Here is how I searched 12 crystals with the zinc-blende structure for a maximum zone-centre phonon frequency without LO shift of 507.54 cm⁻¹, within 20.00 cm⁻¹. The runs used rSCAN in GPAW, one candidate at a time. Earlier calculations give the mean nearest-neighbour distance for each candidate:

| candidate | mean nearest-neighbour distance (Å) |
|---|---|
| CdS | 2.539 |
| CdSe | 2.651 |
| CdTe | 2.832 |
| GaAs | 2.460 |
| InP | 2.552 |
| AlSb | 2.671 |
| ScN | 2.104 |
| SiC | 1.886 |
| PtGe | 2.410 |
| AlN | 1.892 |
| InN | 2.160 |
| GePb | 2.746 |

Earlier results for crystals with the zinc-blende structure show that those with a larger mean nearest-neighbour distance mostly have a lower maximum zone-centre phonon frequency without LO shift. I used that to pick the next candidate.

1. First up was CdSe. The result was 163.37 cm⁻¹.
2. The result was below the target. So I went to a smaller mean nearest-neighbour distance and chose ScN (2.104 Å). That gave 500.64 cm⁻¹.

This one fits, so I stopped here.